Sought here is the biaxial strain in the (010) plane at which GaAlN2 (Cm) attains a band gap of 3.924 eV, within 0.020 eV, as calculated with HSE06@PBE in GPAW. Geometries come from an earlier relaxation with PBE. Calculations can only be run at -2, -1, 0, +1 and +2 %.

Starting at 0 %, the calculation yields 4.037 eV. One run leaves the direction open, and the value is too high. The second run, at +2 %, gives 3.723 eV. From a linear estimate through the last two runs, the target lies at about +0.7 %. The closest setting, +1 %, gives 3.936 eV. This lies within the tolerance, and the search ends here.